We want to find, among 11 crystals that contain magnesium, a crystal with a bulk modulus of 90.08 GPa, allowing 5.00 GPa either way. The bulk modulus is calculated one candidate after another with MACE-MPA-0 in MACE.

The table below lists, for each candidate, the formation energy obtained in earlier calculations.

| candidate | formation energy (eV/atom) |
|---|---|
| MgZnHg2Se4 (Pmm2) | -0.583 |
| MgZn2Cd2S5 (R3m) | -0.842 |
| MgCdSeS (Pmm2) | -0.979 |
| Mg3Hf4SnO12 (Im-3) | -3.114 |
| MgZn2CdSi2O8 (C2/m) | -2.189 |
| Mg2GaCuTe4 (I-42m) | -0.581 |
| Mg3Cu8Pd (P-4m2) | -0.167 |
| Mg2SiSnN4 (Aem2) | -0.742 |
| Mg14InSb (P-6m2) | -0.046 |
| Mg3Zn2O5 (C2/m) | -2.277 |
| MgCd4O5 (R3m) | -1.430 |

Earlier results for crystals that contain magnesium show that formation energy and bulk modulus mostly move in opposite directions, so that a higher formation energy tends to go with a smaller value of bulk modulus. We use this to guide the choice among the candidates. We start with Mg2GaCuTe4, for which the calculation gives 41.16 GPa. That falls short, so we pick a candidate with a lower formation energy, namely MgCd4O5 (-1.430 eV/atom), which yields 91.71 GPa. The result meets the condition, so this is the crystal sought, found after two runs.